This search runs through 12 point defects in crystals that contain zinc one by one. It stops at a change in volume per atom of 0.601 %, within 0.090 %. All calculations use PBEsol in the unnamed code.

The distance to the site's neighbours of every candidate is known from earlier calculations. It is listed below.

```
candidate,crystal structure,defect,mean distance to neighbours (Å)
Cu2ZnSnSe4,I-42m,"Y-doped, cell of 32 atoms",2.69
ZnBe6Ni,R-3m,"Fe-doped, cell of 32 atoms",2.43
MgZnSe2,Cm,"Ni-doped, +0.8% biaxial strain in the (10-10) plane, cell of 32 atoms",2.38
ZnTe,zinc blende,"Co-doped, cell of 54 atoms",2.54
ZnSnSb2,I-42d,"Al-doped, cell of 40 atoms",2.67
EuZn2Sb2,P-3m1,"Ga-doped, −2% biaxial strain in the (0001) plane, cell of 30 atoms",2.70
MgZn2O3,P3m1,"Ag-doped, cell of 48 atoms",2.19
Cu2ZnSnS4,I-4,"Y-doped, cell of 32 atoms",2.57
ZnSiP2,I-42d,"Ge-doped, cell of 32 atoms",2.32
ZnSnP2,I-42d,"Er-doped, cell of 32 atoms",2.67
Mg2ZnCdO4,P3m1,"F-doped, cell of 32 atoms",2.23
Zn2SiO4,I-42d,"In-doped, cell of 42 atoms",2.12
```

For point defects in crystals that contain zinc, distance to the site's neighbours and change in volume per atom tend to move in opposite directions. Earlier results show a larger distance to the site's neighbours mostly paired with a smaller change in volume per atom. This steers the choice.

1. Candidate one is Co-doped ZnTe. Result: −0.500 %.
2. The value lies below the target. A candidate with a smaller distance to the site's neighbours is needed. Ni-doped MgZnSe2, at 2.38 Å, gives −0.501 %.
3. The rule of thumb fails for Ni-doped MgZnSe2. The result moved away from the target. The distance to the site's neighbours is only a partial guide. To bring the value up, we take Ag-doped MgZn2O3, a crystal with a smaller distance to the site's neighbours of 2.19 Å. The result is 1.107 %.
4. Linear estimate for the distance to the site's neighbours: about 2.25 Å. Nearest remaining candidate: F-doped Mg2ZnCdO4, at 2.23 Å. Result: 1.764 %.
5. The result for F-doped Mg2ZnCdO4 moved away from the target. This goes against the rule of thumb. The distance to the site's neighbours alone does not decide the outcome. With the result above the target, we continue with Ge-doped ZnSiP2, whose distance to the site's neighbours is larger at 2.32 Å. It gives 0.642 %.

This crystal meets the target of 0.601 %. The search stops.